# Finding a crystal with a given formation energy among crystals that contain hafnium

Which of 12 crystals that contain hafnium has a formation energy of -1.176 eV/atom, within 0.100 eV/atom? To find out, we calculate the formation energy with LDA in GPAW 26.7.0, one candidate at a time. For each candidate, the mean nearest-neighbour distance is known from previous calculations. These values are collected here.

```
candidate	mean nearest-neighbour distance (Å)
HfPbS3 (Pnma)	2.538
Ba2HfTiO6 (Fm-3m)	2.153
Hf4AlGeC2 (P-6m2)	2.400
HfTiPb2O6 (Pmm2)	2.023
HfSnO3 (R3m)	2.043
Hf2SiGeO8 (C2/m)	1.861
Hf3TiSe8 (C2/m)	2.549
LuZrHf2 (Pmm2)	3.096
ZrHfN2 (P-6m2)	2.242
Hf5TaSi2C4 (P-3m1)	2.317
HfSi5N8 (I-4)	1.751
HfAlNi2 (Heusler)	2.582
```

To choose among the candidates, we relied on a trend seen in earlier results for crystals that contain hafnium: a larger mean nearest-neighbour distance mostly goes with a higher formation energy.

We begin the search with ZrHfN2 and obtain a formation energy of -2.138 eV/atom.

This is too low, so we next take a crystal with a larger mean nearest-neighbour distance: Hf3TiSe8, whose mean nearest-neighbour distance is 2.549 Å. It gives -1.156 eV/atom.

So this is the crystal that was sought, and the search ends at this point.